The thickness of a film with (10-10) faces is sought at which the minimum direct gap of GaSb (wurtzite) reaches 2.27 eV, within 0.05 eV. This is answered by calculations with HSE06 in VASP. Relaxation of the structures was done beforehand, with r2SCAN. The runs are limited to 3.7, 7.5, 11.2 and 14.9 Å.

First, 14.9 Å is tried. It gives 1.20 eV.

Too low a value was returned by the first run. That run had been made at an extreme setting. For this reason the remaining candidates all lie on one side, and 11.2 Å is taken next. The result is 1.28 eV.

The step went the right way. It fell short, so 3.7 Å is taken next. It gives 2.28 eV.

This is within the tolerance, and the search ends.